Among 12 crystals of space group R3m, one with a density of 6.33 g/cm³ is sought. The tolerance is 0.20 g/cm³. Candidates are calculated one after another with PET-OMAD-S in UPET.

Each candidate appears below with its known mean atomic mass.

```
candidate    mean atomic mass (u)
KClO3                          25
AlCu2Ag                        65
Al4InSb2As3                    69
ZnGaPS                         50
Al2Ga2Sb3As                    79
Si13Ge                         31
Zr2Hf2N3                       83
In7SbAs5P                      95
Zn7CdTe8                       99
Si2Ge3Sn2C                     65
HgPb3Se4                      142
In8As4P3N                      83
```

For crystals of space group R3m, earlier results link mean atomic mass and density. A higher value of one mostly comes with a higher value of the other. The choice of candidates follows this.

The first run is for In8As4P3N. It gives 5.42 g/cm³.

This result is too low. A crystal with a higher mean atomic mass is therefore next. This is Zn7CdTe8, with a mean atomic mass of 99 u. It gives 5.74 g/cm³.

A linear estimate gives about 128 u for the mean atomic mass. Among the remaining crystals, HgPb3Se4 at 142 u is nearest. It gives 6.73 g/cm³.

The search ends without a match. The results so far place the wanted mean atomic mass between 99 u and 142 u. None of the untried candidates has a mean atomic mass in that range. The closest result is that of HgPb3Se4, at 6.73 g/cm³. The search used three runs in total.